# Locating a crystal with a set elastic constant C11 among crystals that contain aluminium

Task: find which of 17 crystals that contain aluminium has an elastic constant C11 of 74.2 GPa, within 10.0 GPa. The elastic constant C11 is calculated for one candidate at a time with PBE in VASP. Starting point: formation energy per candidate, from earlier calculations.

| candidate | formation energy (eV/atom) |
|---|---|
| Ga3AlN4 (P3m1) | -0.697 |
| Al4Sb3As (P-4m2) | -0.223 |
| AlH3 (R-3c) | -0.004 |
| TiAlRu2 (Heusler) | -0.742 |
| ScAlGa2N4 (P3m1) | -0.944 |
| AlCo3 (Cu3Au type) | -0.179 |
| AlBO3 (R-3c) | -2.711 |
| TaAlRu2 (Heusler) | -0.726 |
| Al5AuS8 (F-43m) | -0.917 |
| ScAlSb2 (R3m) | -0.260 |
| AlGa4As5 (R3m) | -0.375 |
| TiAl2Ag (Heusler) | -0.074 |
| TaAl (R-3m) | -0.074 |
| Al2CuAg (R3m) | -0.035 |
| Al2Au (antifluorite) | -0.441 |
| Al2Co (I4/mmm) | -0.423 |
| NbAlRu2 (Heusler) | -0.653 |

The choice of candidates follows a trend seen earlier for crystals that contain aluminium. Where the formation energy is higher, the elastic constant C11 is mostly lower. The search begins with Al2CuAg, for which the result is 137.0 GPa. Too high. Moving to a higher formation energy, AlH3 (-0.004 eV/atom) is calculated and yields 72.6 GPa. This crystal meets the target, and no further candidates need to be checked.